## Selection from crystals of the CdI2 type by maximum zone-centre phonon frequency without LO shift

Using r2SCAN in the unnamed plane-wave code, we calculate the maximum zone-centre phonon frequency without LO shift of 11 crystals of the CdI2 type in sequence until one reaches 101.8 cm⁻¹ within 20.0 cm⁻¹.

The candidates and their volume per atom, as obtained in earlier calculations, are:

| candidate | volume per atom (Å³) |
|---|---|
| Ag2F | 14.817 |
| LiAg2 | 16.510 |
| BaPb2 | 38.035 |
| LiIn2 | 22.687 |
| Ta2C | 13.803 |
| PtTe2 | 26.076 |
| In2Ni | 19.207 |
| Ti2N | 12.344 |
| V2B | 11.313 |
| NbMo2 | 16.309 |
| Nb2C | 14.121 |

Guided by earlier results for crystals of the CdI2 type, in which the maximum zone-centre phonon frequency without LO shift is mostly lower where the volume per atom is larger, the search proceeds accordingly.

The search begins with In2Ni. Its calculated maximum zone-centre phonon frequency without LO shift is 204.9 cm⁻¹. The result exceeds the target. We turn to LiIn2, whose volume per atom is larger at 22.687 Å³, and obtain 312.4 cm⁻¹. The rule of thumb fails for LiIn2, whose result moved away from the target. The volume per atom alone does not decide the outcome. To lower the result, the search moves to a larger volume per atom with PtTe2 (26.076 Å³), which gives 167.8 cm⁻¹. To lower the result, the search moves to a larger volume per atom with BaPb2 (38.035 Å³), which gives 106.0 cm⁻¹. The search concludes with this crystal, which matches the target.